Among 12 crystals that contain indium, we look for one with a maximum zone-centre phonon frequency without LO shift of 139.1 cm⁻¹, within 10.0 cm⁻¹. The maximum zone-centre phonon frequency without LO shift is calculated for one candidate at a time with SevenNet-l3i5 in SevenNet. The mean atomic mass needs no new calculation, since it is known for every candidate. Here it is.

```
candidate,mean atomic mass (u)
In2CO (R-3m),64.4
Y2ScInN4 (I4/mmm),49.2
LaInAu2O4 (C2/m),89.0
In2TeS (Fmmm),97.3
ScAlGaInS6 (R3),44.9
LiInSe2 (P-4m2),69.9
InAu2 (P6_3/mmc),169.6
YAl2InN4 (P2/m),39.2
GaIn2As2P (Cm),80.0
TaNb3In2Ge4Sb2 (I4mm),101.9
InP (zinc blende),72.9
V6AlIn (Pm-3),55.9
```

Earlier results for crystals that contain indium show that those with a higher mean atomic mass mostly have a lower maximum zone-centre phonon frequency without LO shift. This trend guides the choice among the candidates.

The first candidate is GaIn2As2P, whose maximum zone-centre phonon frequency without LO shift comes out at 329.2 cm⁻¹.

Too high, so we move to a higher mean atomic mass. The choice is In2TeS, whose mean atomic mass is 97.3 u, and its result is 293.3 cm⁻¹.

The last result lies above the target, which calls for a higher mean atomic mass. The candidate TaNb3In2Ge4Sb2, at 101.9 u, yields 274.8 cm⁻¹.

The result is above the target. Turning to a crystal with a higher mean atomic mass, we pick InAu2 (169.6 u) and get 134.6 cm⁻¹.

The target of 139.1 cm⁻¹ has now been reached closely enough, and this crystal ends the search after four runs.